Selecting from crystals of three elements on the basis of minimum direct gap

From a pool of 12 crystals of three elements, one candidate at a time is calculated with r2SCAN+D4 in VASP, with the goal of finding a minimum direct gap of 3.21 eV to within 0.20 eV. Structural relaxation was carried out beforehand at the HSE06 level.

The mean atomic mass, already known for every candidate, is listed below.

```
candidate	mean atomic mass (u)
SrZnO2 (R-3m)	46.25
AlAgSe2 (I-42d)	73.20
BaZnO2 (R-3m)	58.68
LaLuSe3 (Pnma)	110.16
CaZnO2 (R-3m)	34.36
LaLuS3 (Pnma)	82.01
LaLuO3 (Pnma)	72.38
GaAlSb2 (I-42d)	85.06
Ba2SrS3 (Immm)	76.41
Si2N2O (Cmc2_1)	20.04
SrCaF4 (P4/mmm)	33.95
BaBiO3 (R-3)	78.86
```

In the case of crystals of three elements, earlier work shows that a higher mean atomic mass is largely associated with a smaller minimum direct gap, and the search is steered accordingly.

For the first candidate, LaLuS3, the calculated minimum direct gap is 2.68 eV. Since the result lies below the target, the next candidate should have a lower mean atomic mass. The choice is Ba2SrS3 (76.41 u), giving 2.77 eV. From a linear estimate through the last two points, the target should lie at a mean atomic mass of approximately 49.03 u. We therefore calculate SrZnO2 (46.25 u), the nearest remaining candidate, obtaining 3.34 eV. The target is reproduced within the tolerance, and this crystal is accordingly selected.